### Searching crystals that contain sulfur for a wanted formation energy

The question was which of these 11 crystals that contain sulfur has a formation energy of -0.82 eV/atom, give or take 0.03 eV/atom. I ran the candidates one by one with PBEsol in VASP 6.6.1. Each candidate's mean atomic mass was already available:

| candidate | structure | mean atomic mass (u) |
|---|---|---|
| AlInS3 | R32 | 47.6 |
| LiMoS2 | R-3m | 41.8 |
| GaTlSeS | Fmmm | 96.3 |
| Re3S3N2 | P-62m | 85.4 |
| MgZn7Se2S6 | P3m1 | 52.0 |
| Rb2S | Pnma | 67.7 |
| Sc8Te3SO8 | P4/mmm | 45.1 |
| Pt3Se4S2 | R3 | 107.2 |
| MgCu2SnS4 | I-4 | 49.8 |
| ZnSn3S4 | Pm-3m | 68.7 |
| Mg5Se4S | R3m | 46.9 |

Among crystals that contain sulfur, a higher mean atomic mass mostly goes with a higher formation energy. That guides the choice here.

I started with Mg5Se4S, which gave -1.25 eV/atom.

The value was too low, so the next candidate needed a higher mean atomic mass. MgCu2SnS4 has 49.8 u. Its result was -0.63 eV/atom.

The result was above the target. So I went to a lower mean atomic mass and chose AlInS3 (47.6 u). That gave -0.81 eV/atom.

That matches -0.82 eV/atom within the tolerance. This is the one. It took three runs.